## Formation energy target across crystals that contain mercury

Search across 16 crystals that contain mercury. Target formation energy: -0.20 eV/atom ± 0.05 eV/atom. Each candidate is run with PBEsol in GPAW.

Candidates with their known mean atomic mass:

```
candidate,mean atomic mass (u)
ZnHg3 (Fm-3m),167
Zn4HgSe2S3 (Cm),72
MgHg2Te3 (P3m1),135
HgTe (P6_3/mmc),164
ZnHgPbTe3 (Imm2),143
HgPbBi2 (P4/mmm),206
HgSbAs (R3m),132
Cd4HgS5 (P6_3mc),81
Zn2HgSeS2 (P3m1),79
Li4HgRh2Pb (R3m),80
HgSO4 (Pmn2_1),49
Ga2HgSe4 (I-4),94
ZnHgSiSe4 (I-4),87
HgPb2Cl6 (I4/mmm),92
Cs2HgI4 (P2_1),139
MnHgF4 (P-43m),55
```

Among crystals that contain mercury, earlier results link a higher mean atomic mass to a higher formation energy in most cases. The search uses this to pick the next candidate.

HgPbBi2 is run first and gives 0.04 eV/atom. Result too high. Next candidate ZnHg3, mean atomic mass 167 u, lower than before. Result 0.10 eV/atom. ZnHg3 moves away from the target despite its mean atomic mass. The rule of thumb is only rough. Result too high. Next candidate ZnHgPbTe3, mean atomic mass 143 u, lower than before. Result -0.17 eV/atom. Target met. This crystal ends the search after three runs.